Using UPET 0.3.1 with PET-MAD-S 1.6+D3(BJ), I determine which of 9 crystals of space group Cm has a Debye temperature of 278.97 K, to within 20.00 K, by calculating one candidate after another.

Known beforehand is the mean atomic mass of each candidate, as listed here:

<table>
<tr><th>candidate</th><th>mean atomic mass (u)</th></tr>
<tr><td>ZnCd2Te3</td><td>112.2</td></tr>
<tr><td>Sc4AlIn3N8</td><td>41.5</td></tr>
<tr><td>HfTi2Si3C6</td><td>35.9</td></tr>
<tr><td>AlGa3Bi2As2</td><td>100.5</td></tr>
<tr><td>Al2Ga2InN5</td><td>37.8</td></tr>
<tr><td>Al3In3As2P4</td><td>58.3</td></tr>
<tr><td>Al2Ga2InAs5</td><td>68.3</td></tr>
<tr><td>YGa4InN6</td><td>47.2</td></tr>
<tr><td>Al2Ga3InSb6</td><td>92.4</td></tr>
</table>

In earlier results for crystals of space group Cm, the ones with a higher mean atomic mass have mostly shown a lower Debye temperature. This guides which candidate I try next.

The first candidate is Al3In3As2P4, which gives 341.43 K.

The value is above the target. I move to Al2Ga3InSb6, whose mean atomic mass is higher (92.4 u), and obtain 239.66 K.

Since the result falls short of the target, I choose Al2Ga2InAs5, with a lower mean atomic mass of 68.3 u. It yields 320.89 K.

Search closed without a match. From the results so far and the rule that guided the search, the wanted crystal should have a mean atomic mass between 68.3 u and 92.4 u, but none of the untried candidates falls in that range. The closest result was that of Al2Ga3InSb6, at 239.66 K.